## Screening crystals of space group Cmc2_1 for a target density

We are looking for a crystal with a density of 7.96 g/cm³, give or take 0.20 g/cm³, among 11 crystals of space group Cmc2_1. Each candidate is calculated in turn with WC, using SIESTA. Each candidate's mean atomic mass is already on hand and is given in the table below.

```
candidate	mean atomic mass (u)
LaTaO4	64
K2S3	35
Nb3N2O3	44
Zr3N2O3	44
Ti3N2O3	27
Na2SiO3	20
Hf3N2O3	76
Ni3PtSi4	60
Sc2HfO5	44
AlGa2N3	35
Ge3N2O3	37
```

Previous results suggest that, for crystals of space group Cmc2_1, the density is mostly higher where the mean atomic mass is higher. Candidates are picked with this in mind.

Starting with Nb3N2O3: 5.67 g/cm³. That is too low, so a crystal with a higher mean atomic mass is next: Ni3PtSi4, whose mean atomic mass is 60 u. It gives 7.85 g/cm³. This is the crystal we were looking for, so the search stops here.